For Co2RhIr (Cm), the strain along [010] under uniaxial stress is varied until the uniaxial stress comes to 5.8 GPa within 0.6 GPa. Method: PET-OMat-S, program: UPET. Calculations can be carried out at -2, -1, +1 and +2 % and at no other settings.

The first run is made at -1 %. Result: -3.2 GPa. Result so far: too low. It is known that more stretching needs more tensile stress. Accordingly, +2 % was run next and gave 5.7 GPa. This falls within the tolerance, so no further settings were tried.